The goal is a defect formation energy of 5.75 eV, within 0.30 eV. The candidates are 15 point defects in crystals that contain titanium. We calculate them one after the other with PBEsol, using Quantum ESPRESSO. Earlier calculations give the maximum shift of a host atom of each candidate. The table lists them.

```
candidate   crystal structure                                               defect  max. shift of a host atom (Å)
Ti2W3CN4                 P3m1           Ti vacancy (site 1 of 2), cell of 39 atoms                           0.22
Zr3Ti5N4                 Amm2    Ti-on-Zr antisite (site 2 of 3), cell of 24 atoms                           0.10
Hf2TiS6                     –           Hf-on-Ti antisite, sheet, cell of 36 atoms                           0.09
Ti4C3N                  Pm-3m                    C-on-N antisite, cell of 32 atoms                           0.01
Ti3WC4                   R-3m   C vacancy (next to 3 Ti and 3 W), cell of 31 atoms                           0.06
BaTiO3                     Pm                         Ti vacancy, cell of 29 atoms                           0.33
SrTiO3       cubic perovskite                  Ti-on-Sr antisite, cell of 35 atoms                           0.10
Mg2Ti3O8               P6_3mc           Mg vacancy (4-fold site), cell of 25 atoms                           0.18
Ti5C2N3                  C2/m            N vacancy (site 2 of 2), cell of 29 atoms                           0.11
TiBeNi2                P4/mmm                  Be-on-Ni antisite, cell of 32 atoms                           0.06
ZrTi2                  P6/mmm                  Ti-on-Zr antisite, cell of 36 atoms                           0.04
TiMo7N8                  P3m1            N vacancy (site 3 of 4), cell of 31 atoms                           0.09
Ba3TiFe2O9              P-3m1           Fe vacancy (site 3 of 3), cell of 29 atoms                           0.15
ZrTi3O8                    Cm                     O interstitial, cell of 37 atoms                           0.70
Sr2TiNbO6              P4/mmm  O vacancy (next to 1 Nb and 1 Ti), cell of 29 atoms                           0.17
```

We use a trend from earlier results. In point defects in crystals that contain titanium, a larger maximum shift of a host atom usually comes with a higher defect formation energy.

Candidate 1 is the N vacancy in TiMo7N8. We get a defect formation energy of 2.00 eV.

The result is too low. Next comes a crystal with a larger maximum shift of a host atom. We take the Ti vacancy in Ti2W3CN4 (0.22 Å) and get 3.02 eV.

This is too low. So we pick a crystal with a larger maximum shift of a host atom: the Ti vacancy in BaTiO3, with 0.33 Å. It gives 14.67 eV.

The target was 5.75 eV. Based on the results and the rule behind the search, the maximum shift of a host atom of the wanted crystal should lie between 0.22 Å and 0.33 Å. No candidate left to try has a maximum shift of a host atom there. The nearest value came from the Ti vacancy in Ti2W3CN4: 3.02 eV.